Which of these 9 crystals that contain carbon reaches a band gap of 2.053 eV, to within 0.050 eV? Candidates were calculated one by one, PBEsol+D3(BJ) in SIESTA.

For reference, here is the mean nearest-neighbour distance of every candidate, taken from earlier calculations:

| candidate | structure | mean nearest-neighbour distance (Å) |
|---|---|---|
| CdCO3 | R-3c | 1.496 |
| SiC | wurtzite | 1.882 |
| H4C5 | P2_1/c | 1.153 |
| SiSn3C4 | P-43m | 2.019 |
| CsCdCO3F | P-6m2 | 1.835 |
| RbCdCO3F | P-6m2 | 1.788 |
| NaCdCO3F | P-6m2 | 1.727 |
| SiC | zinc blende | 1.885 |
| BaZnC2O6 | R-3m | 1.535 |

Earlier results for crystals that contain carbon show that those with a larger mean nearest-neighbour distance mostly have a smaller band gap. That guides the choice here.

The first run, for SiC (zinc blende), gives 1.225 eV. Too low, so next a crystal with a smaller mean nearest-neighbour distance: CdCO3 (1.496 Å), which gives 2.888 eV. From a straight-line estimate the target should lie at a mean nearest-neighbour distance of about 1.691 Å. Next is NaCdCO3F (1.727 Å), giving 2.261 eV. A linear estimate through the last two runs gives about 1.804 Å in mean nearest-neighbour distance. The closest candidate not yet run is RbCdCO3F, at 1.788 Å. It gives 1.864 eV. Result after four runs: no hit. Based on the values so far and the search rule, the crystal being sought should have a mean nearest-neighbour distance between 1.727 Å and 1.788 Å, but none of the untried candidates falls in that range. Closest was RbCdCO3F at 1.864 eV.